The question is which of 13 crystals that contain titanium has a density of 4.848 g/cm³, within 0.200 g/cm³. The density is calculated with MACE-MPA-0 in MACE, one candidate at a time. Known values of mean atomic mass for the candidates are as follows.

| candidate | structure | mean atomic mass (u) |
|---|---|---|
| Ti2In | P6_3/mmc | 70 |
| Sr4HfTiNb2O12 | I4/mmm | 48 |
| TiSiN | I4_1md | 30 |
| TiNbSi2 | Cmmm | 49 |
| TiTaPd2Si4 | Pm | 69 |
| TiB | rock salt | 29 |
| ZrHfTiNbO8 | I-4 | 45 |
| CaHfTiPbO6 | P-42_1m | 57 |
| Hf2Ti2NbC5 | R3m | 61 |
| TiAlIrRu | P4mm | 92 |
| BaHfTi2O6 | R32 | 51 |
| NaLiLa2Ti4O12 | I4/mmm | 35 |
| BaEuHfTiO6 | F-43m | 61 |

Within crystals that contain titanium, those with a higher mean atomic mass have mostly shown a higher density in earlier results, and the selection follows this rule.

For BaEuHfTiO6, the first candidate, the result is 7.480 g/cm³. Since the result exceeds the target, the next choice is NaLiLa2Ti4O12, whose mean atomic mass of 35 u is lower. It yields 4.819 g/cm³. This is the crystal that matches 4.848 g/cm³, found after two runs.